## Matching a target density among crystals that contain nitrogen

Calculations with PET-OMat-S, run in UPET 0.3.1, are made one candidate at a time to find which of 14 crystals that contain nitrogen reaches a density of 9.169 g/cm³, within 0.400 g/cm³. The table below lists the mean atomic mass of each candidate, which is already known.

| candidate | mean atomic mass (u) |
|---|---|
| GeSnN2 (R-3m) | 55 |
| Ta4WCN4 (P3m1) | 98 |
| Hf4CN2 (I4/mmm) | 108 |
| Sc3InN4 (P2_1/m) | 38 |
| Sc7AlN8 (P2/m) | 28 |
| ZrTiN (Pmn2_1) | 51 |
| Al2In5Sb2N5 (R3m) | 67 |
| GdYN2 (P4/mmm) | 69 |
| TaNbN2 (P3m1) | 75 |
| BaTeCNCl (P2_1/m) | 65 |
| Ta2NbN3 (P6_3/mmc) | 83 |
| Al2In2As3N (P3m1) | 65 |
| Zr2Hf2NbN5 (Cm) | 70 |
| AlGa2AsN4 (P-42m) | 37 |

The choice here is guided by earlier results for crystals that contain nitrogen: a higher mean atomic mass mostly comes with a higher density.

1. The search begins with GeSnN2. Its density is 7.211 g/cm³.
2. To bring the value up, the search moves to a higher mean atomic mass. With 67 u, Al2In5Sb2N5 is chosen, and it gives 5.928 g/cm³.
3. Contrary to the rule of thumb, Al2In5Sb2N5 took the value further from the target. The mean atomic mass is clearly not all that counts, and the search continues. Since the value is too low, we turn to Ta2NbN3, with a higher mean atomic mass of 83 u. The result is 12.515 g/cm³.
4. A linear estimate from the last two results places the target near a mean atomic mass of 75 u. The closest remaining candidate is TaNbN2 (75 u), which yields 9.357 g/cm³.

This crystal meets the target within the tolerance, which ends the search after four runs.